### Thickness of a film with (11-20) faces as a handle on the minimum direct gap of ZnCdTeSe (R3m)

Here's a search for the thickness of a film with (11-20) faces at which ZnCdTeSe (R3m) has a minimum direct gap of 1.170 eV (tolerance 0.030 eV). All runs are LDA, done in VASP. Only 6.3, 8.4, 10.5 and 12.7 Å are available as settings for the runs, so intermediate values can't be checked directly.

First run: 6.3 Å, giving 1.532 eV. That first value was too high, and because it came from the setting at the edge of the range, there's just one direction left to try. 8.4 Å came next and gave 1.455 eV. The value moved towards the target without reaching it, so 10.5 Å, further along, is next. It comes out at 1.189 eV. This one is inside the tolerance, which ends the search.